# Matching a target mean nearest-neighbour distance within crystals that contain aluminium

To find which of 10 crystals that contain aluminium has a mean nearest-neighbour distance of 2.5361 Å within 0.0080 Å, candidates are calculated one at a time with LDA in VASP 6.6.1. For each candidate, the mean atomic mass is already known:

| candidate | structure | mean atomic mass (u) |
|---|---|---|
| AlNi2Au | F-43m | 85.33 |
| Al2Cu | P4/mmm | 39.17 |
| Al3NiPtRu | P4mm | 72.63 |
| TaMnAlNi | F-43m | 80.39 |
| AlGa2InSb4 | Cm | 96.04 |
| AlIn3P4 | Cm | 61.92 |
| AlBAs2 | R3m | 46.91 |
| Ta3Al | Pm-3n | 142.46 |
| Al2AuPd | Heusler | 89.34 |
| AlIn6As7 | I-4m2 | 88.60 |

Among crystals that contain aluminium, a higher mean atomic mass has mostly gone with a larger mean nearest-neighbour distance in earlier results, and the search uses this as a guide.

The first candidate is AlIn3P4, with a mean nearest-neighbour distance of 2.4388 Å. To bring the value up, a crystal with a higher mean atomic mass is chosen: TaMnAlNi, at 80.39 u. It gives 2.5431 Å. With this result the target is met, and the search among the crystals is complete.